Which of 13 crystals of space group P6_3mc has a maximum zone-centre phonon frequency without LO shift of 333.8 cm⁻¹, within 20.0 cm⁻¹? The maximum zone-centre phonon frequency without LO shift is calculated for one candidate at a time with PBE in the unnamed plane-wave code. For each candidate, the table lists the bulk modulus obtained in earlier calculations.

\begin{tabular}{lr}
\hline
candidate & bulk modulus (GPa) \\
\hline
WSiC2 & 220 \\
HfTiSbP & 117 \\
HfSiC2 & 162 \\
ScNbInC & 119 \\
SiSnC2 & 158 \\
ZrSiC2 & 157 \\
CdS & 53 \\
Ti2AlN3 & 191 \\
SnC & 123 \\
NbSiC2 & 190 \\
ZnS & 69 \\
TaC & 223 \\
TiNbAlC & 159 \\
\hline
\end{tabular}

Earlier results for crystals of space group P6_3mc show that those with a higher bulk modulus mostly have a higher maximum zone-centre phonon frequency without LO shift. This guides the choice of the next candidate.

Candidate 1 is TaC, giving 631.2 cm⁻¹.

Since the value is too high, the next crystal should have a lower bulk modulus. The choice is ZrSiC2, at 157 GPa, and it yields 807.5 cm⁻¹.

The rule of thumb fails for ZrSiC2, whose result moved away from the target. The bulk modulus is not all that counts, and further candidates are tried. Because the last result exceeds the target, CdS is taken next for its lower bulk modulus of 53 GPa. Its result is 280.9 cm⁻¹.

Assuming a linear relation through the last two results, the target corresponds to a bulk modulus of about 63 GPa. The remaining candidate closest to this is ZnS, with a bulk modulus of 69 GPa, and it yields 326.1 cm⁻¹.

With this the search is complete. This crystal meets the target of 333.8 cm⁻¹ within the tolerance.